At which pressure the band gap of H5C9SClO (P-1) comes to 1.15 eV, within 0.01 eV, is settled here by calculations with LDA in VASP. Before these calculations, all structures were relaxed with HSE06+D3. Within this work, runs are possible at 0, 0.5, 1 and 2 GPa and at no other settings.

The first run, at 1 GPa, gives 1.20 eV. The value is too high. Which way to move is not yet known from one run, so 0.5 GPa is tried next and gives 1.23 eV. A straight line through the last two runs reaches the target at about 1.83 GPa. The nearest available setting is 2 GPa, and it gives 1.16 eV. With this value inside the tolerance, the search is complete after three runs.

In the table below, the runs described above appear in the order in which they were carried out.

| pressure (GPa) | band gap (eV) |
|---|---|
| 1 | 1.20 |
| 0.5 | 1.23 |
| 2 | 1.16 |